Finding the pressure that gives Na2O (antifluorite) a target mean nearest-neighbour distance

The question is which pressure gives Na2O (antifluorite) a mean nearest-neighbour distance of 2.311 Å, within 0.007 Å. Runs at several settings with PBE+D3(BJ) in GPAW 26.7.0 answer it. For reference, the available settings are 0, 5, 10 and 15 GPa, and no others.

The search starts at 15 GPa, with a result of 2.233 Å. It is known that pressure usually brings the atoms closer together. With the current value too low, the next setting to try is 10 GPa, which yields 2.269 Å. A straight line through the last two runs reaches the target at about 4.2 GPa. The nearest available setting is 5 GPa, which gives 2.315 Å. This falls within the tolerance, so the search is complete.